The strain along a shortest lattice vector under uniaxial stress is varied until the ionisation energy of GeSnSe2S2 (single layer) equals 6.139 eV to within 0.020 eV. Each run is a calculation with HSE06@PBE in GPAW 26.7.0. The geometries were taken from an earlier relaxation carried out with r2SCAN. Runs can be carried out at -2, -1, 0, +1 and +2 % only.

The search begins at -1 %, where the result is 6.235 eV. The result lies above the target. To establish which way the value moves, a further run is made at 0 %. It yields 6.332 eV. A straight line through the last two runs reaches the target at about -2.0 %. The nearest available setting is -2 %, which gives 6.130 eV. The result matches the target within the tolerance, and the workflow stops after three runs.